## Which of the crystals of space group Imm2 that contain antimony has the wanted Young's modulus

We have 15 crystals of space group Imm2 that contain antimony. We want one whose Young's modulus is 40.87 GPa, give or take 5.00 GPa. Candidates are calculated one by one with MACE-MPA-0 in MACE.

From earlier calculations we have the mean nearest-neighbour distance of all candidates. The table lists them.

| candidate | mean nearest-neighbour distance (Å) |
|---|---|
| In3SbAs2 | 2.71 |
| B3SbP2 | 2.03 |
| GaIn2Tl2Sb5 | 2.81 |
| Ga5Sb4As | 2.61 |
| Al2Ga2InSb5 | 2.70 |
| B3SbAsP | 2.07 |
| Al3SbP2 | 2.42 |
| KLaSb | 3.34 |
| Al3SbAsP | 2.47 |
| Al3SbAs2 | 2.50 |
| AlGa2Sb2As | 2.59 |
| Ba3SrBiSb | 3.58 |
| Na2La2Sb2O | 2.71 |
| La2Tl2Sb2O | 2.73 |
| Ga3SbAsP | 2.48 |

For crystals of space group Imm2 that contain antimony, earlier results link mean nearest-neighbour distance and Young's modulus. Where the mean nearest-neighbour distance is larger, the Young's modulus is mostly lower. That steers the search.

First up is In3SbAs2, with a result of 47.19 GPa.

This is above the target. Next comes GaIn2Tl2Sb5, whose mean nearest-neighbour distance is larger: 2.81 Å. It gives 41.95 GPa.

The search ends here. This crystal is the one.